I wanted to find the biaxial strain in the (001) plane at which the minimum direct gap of AlGa3O6 (Cm) reaches 4.71 eV, within 0.04 eV, using HSE06@PBE calculations in GPAW 26.7.0. Structural relaxation was done separately, with PBEsol, before these runs. Only the settings -3, -1.5, 0, +1.5 and +3 % are open to me for calculations.

The first run, at +1.5 %, gave 4.29 eV. The value is below the target. To find the direction, I tried +3 %, which gave 4.03 eV. The linear estimate from the two latest runs is -0.9 %. Taking the nearest setting, -1.5 %, I obtained 4.68 eV. The result lies within the tolerance of the target, so no further runs are needed.